To find which of 16 crystals of four elements reaches an effective electron mass of 0.33 mₑ within 0.02 mₑ, calculations with SCAN in GPAW 26.7.0 are made candidate by candidate. Before these calculations, the structures were relaxed with another method, PBE.

The table below summarises the band gap of the candidates, known from earlier calculations.

| candidate | band gap (eV) |
|---|---|
| CaAl2Ga2O7 (P-1) | 3.72 |
| AlGa2AsP2 (P3m1) | 1.46 |
| Li2NbBiO6 (R-3) | 1.57 |
| Cs2GaAgCl6 (P-3m1) | 2.66 |
| AgHgAsS3 (Cc) | 1.40 |
| Al2Ga4Sb3P3 (Cm) | 0.34 |
| Al3SbAsP (P3m1) | 0.82 |
| Ga10SbAsP8 (Pm) | 0.57 |
| LiCNO (R3m) | 5.20 |
| NaCNO (R3m) | 4.82 |
| AlGa2SbP2 (I-4m2) | 0.66 |
| KNaLi2Se2 (P4mm) | 2.75 |
| Mg2GeSnO6 (R3) | 2.83 |
| KAs4IO6 (P6/mmm) | 2.77 |
| Ba2ZrTiO6 (Fm-3m) | 2.73 |
| Hf2SiGeO8 (Immm) | 2.06 |

For crystals of four elements, earlier results indicate that the effective electron mass is mostly larger where the band gap is larger. The search uses this as a guide.

1. Calculated first, Ga10SbAsP8 gives 0.10 mₑ.
2. With the result below the target, Hf2SiGeO8 is chosen for its larger band gap of 2.06 eV. It gives 0.41 mₑ.
3. On a straight line through the two latest results, the target lies near a band gap of 1.68 eV. Among the remaining candidates, Li2NbBiO6 (1.57 eV) is closest and yields 0.66 mₑ.
4. Contrary to the rule of thumb, Li2NbBiO6 moved the result away from the target. The band gap therefore does not decide everything, and the search continues. Since the result is too high, the next candidate has a smaller band gap. This is AlGa2SbP2, at 0.66 eV, and it gives 0.10 mₑ.
5. By a linear estimate from the last two results, the target corresponds to a band gap of about 1.03 eV. The closest remaining candidate, Al3SbAsP at 0.82 eV, gives 0.34 mₑ.

Since this is within the tolerance of the target value, this crystal is the one that was looked for, found after five runs.